Among 13 crystals of space group P4mm that contain chlorine, the search looks for a band gap of 4.120 eV, allowing 0.200 eV. Each candidate is calculated separately with PBEsol in VASP. Earlier calculations give the volume per atom of each candidate:

```
candidate   volume per atom (Å³)
CsTlICl                    44.29
Cs2LiAgCl4                 28.88
Ba2BrClF2                  23.51
CsRbICl                    46.81
RbInBrCl                   29.64
BaHfCl2O2                  18.72
CsInBrCl                   31.70
KInBrCl                    28.09
NaInBrCl                   25.43
Sr2H2BrCl                  19.94
EuHfCl2O2                  16.67
EuSnCl2O2                  17.11
Hf2Si2PCl                  16.53
```

Among crystals of space group P4mm that contain chlorine, a larger volume per atom has mostly gone with a larger band gap in earlier results. The search uses this as a guide. The first candidate is Cs2LiAgCl4. Its band gap comes out as 2.530 eV. Below target, so the next candidate is CsTlICl, with a larger volume per atom of 44.29 Å³. It gives 2.459 eV. With CsTlICl, the value moved away from the target instead of toward it. The volume per atom is only a rough guide. The search proceeds. Since the value is below the target, the search moves to a larger volume per atom. CsRbICl, at 46.81 Å³, yields 4.101 eV. With this result inside the tolerance, the crystal is identified and the search is complete after three runs.